# Reaching a set lattice parameter c in NaYS2 (R-3m) by varying the share of Na replaced by Li

The question is which share of Na replaced by Li gives NaYS2 (R-3m) a lattice parameter c of 19.2161 Å, to within 0.0800 Å. I answered it with PBEsol calculations in VASP 6.6.1. Runs are only available at 0, 33.3, 66.7 and 100 %.

At 100 % the result is 18.2073 Å. 66.7 % comes next, because the first run sat at the limit of the settings and fell short, leaving only one side. It gives 18.7413 Å. A straight line through the last two runs reaches the target at about 37 %. The nearest available setting is 33.3 %, which gives 19.2712 Å. That is close enough, so the search stops after three runs.

Full list of runs, in the order in which they were done:

| share replaced (%) | c (Å) |
|---|---|
| 100 | 18.2073 |
| 66.7 | 18.7413 |
| 33.3 | 19.2712 |